The aim is to find, among 14 crystals that contain caesium, a crystal whose maximum zone-centre phonon frequency without LO shift is 321 cm⁻¹ within 10 cm⁻¹. We use PET-OMat-S in UPET and calculate one candidate at a time.

Earlier calculations give the volume per atom for every candidate, as listed here.

```
candidate	structure	volume per atom (Å³)
CsNa2P	Heusler	27.954
CsSnI2Cl	Pmmm	44.078
CsRbSnBr6	F-43m	38.571
CsRbBr8	Pc	41.453
Cs2LuAuI6	P4/mmm	46.889
Cs2Sn2Br3Cl3	P4mm	38.700
Cs2NiBrCl5	I4mm	32.248
CsV2P2	I4/mmm	23.747
CsSrF3	cubic perovskite	22.544
Cs2SnI4Br2	Imm2	46.350
CsVCuN2	P-4m2	17.452
CsRbICl	P4mm	50.675
CsTi2P2	I4/mmm	27.111
CsCu2Cl3	Cmcm	27.835
```

Earlier results for crystals that contain caesium show that those with a larger volume per atom mostly have a lower maximum zone-centre phonon frequency without LO shift. This guides the choice of candidates.

First we calculate Cs2Sn2Br3Cl3 and obtain 197 cm⁻¹.

That falls short. A crystal with a smaller volume per atom is next, namely CsNa2P at 27.954 Å³, giving 139 cm⁻¹.

With CsNa2P, we moved away from the target, which the rule of thumb did not predict. The volume per atom alone does not decide the outcome. The search continues. Since the value is too low, we move to CsVCuN2, which has a smaller volume per atom (17.452 Å³). The result is 520 cm⁻¹.

A linear estimate from the last two results places the target near a volume per atom of 22.937 Å³. The closest remaining candidate is CsSrF3, with 22.544 Å³. It gives 323 cm⁻¹.

This crystal meets the target of 321 cm⁻¹, so the search stops after four runs.